For KNiF3 (cubic perovskite), the volume per atom is to be brought to 13.98 Å³, within 0.05 Å³, by choosing the biaxial strain in the (001) plane. Calculations with PBE in the unnamed code at different settings settle the question. Calculations are available only at -3, -1.5, 0, +1.5 and +3 %, so the answer has to be chosen from among these settings.

Starting at 0 %, the result is 13.38 Å³. As the value we have is too low, we use the fact that stretching a crystal usually gives it more volume to decide where to go next. This points to +1.5 %, for which the calculation gives 13.66 Å³.

On a straight line through the last two points, the target lies at about +3.2 %. The closest setting we can use is +3 %, and there the result is 13.95 Å³. That is close enough to the target, and the search is complete after three runs.